Suppose we need the mean nearest-neighbour distance of RbBSe3 (P2_1/c) to be 2.351 Å, within 0.001 Å. We find the biaxial strain in the (100) plane that achieves this by calculating with r2SCAN in VASP at one setting after another. Keep in mind that the search is limited to the settings -0.8, 0, +0.8 and +1.6 %, because runs can only be carried out at these.

The first run, at 0 %, gives 2.354 Å. The result so far is too high. Since stretching a crystal usually moves its atoms apart, the next setting should lie on the side that corrects this, so we ran -0.8 %, which gave 2.351 Å. At -0.8 % we get 2.351 Å, close enough to 2.351 Å, so the search ends after two runs.